### Finding the biaxial strain in the (001) plane at which Co2PdPt (Pmmm) has a desired volume per atom

This study addressed the biaxial strain in the (001) plane required for a volume per atom of 12.980 Å³ in Co2PdPt (Pmmm), within 0.020 Å³. The volume per atom was calculated with EAM using LAMMPS 22 Jul 2025. Only the settings -1.5, -0.75, 0, +0.75 and +1.5 % were available for the calculations.

We started at +1.5 % and obtained 13.158 Å³. The value obtained so far was too high. Since stretching a crystal usually gives it more volume, the search moved to 0 %, which gave 12.966 Å³.

This value fell within the tolerance, so the search was concluded after two runs. Interpolation between the runs indicated that exactly 12.980 Å³ would be reached at about +0.109 %.